Search over biaxial strain in the (001) plane for a chosen maximum zone-centre phonon frequency without LO shift of SiC (Amm2)

This entry records a search over biaxial strain in the (001) plane for SiC (Amm2). The target is a maximum zone-centre phonon frequency without LO shift of 897.79 cm⁻¹, within 0.90 cm⁻¹, and each run is a non-SCC DFTB calculation in DFTB+. The available runs cover 0, +1, +2 and +3 % and nothing in between.

At +2 % the result is 893.32 cm⁻¹. Since the result is too low and one point gives no direction, I add a run at +3 %. It gives 889.21 cm⁻¹. A linear estimate gives about +0.9 %. The nearest available setting is +1 %, and there the value is 898.34 cm⁻¹. This result meets the target within the tolerance, and three runs were enough.